### Finding the biaxial strain in the (001) plane that gives Ga2InBi2P (I-4m2) a chosen volume per atom

Using PET-OMAD-S in UPET, we determine the biaxial strain in the (001) plane at which Ga2InBi2P (I-4m2) attains a volume per atom of 29.5 Å³, to within 0.1 Å³. We compute this quantity only at -3, -1.5, 0, +1.5 and +3 %.

A first calculation at -1.5 % gives 28.8 Å³. The value so far is too low. Since stretching a crystal usually gives it more volume, the next run uses 0 %, which gives 29.1 Å³. Drawing a straight line through the two latest results places the target at about +2.0 %. At the nearest setting, +1.5 %, we find 29.5 Å³. This result lies within the tolerance, and the search ends.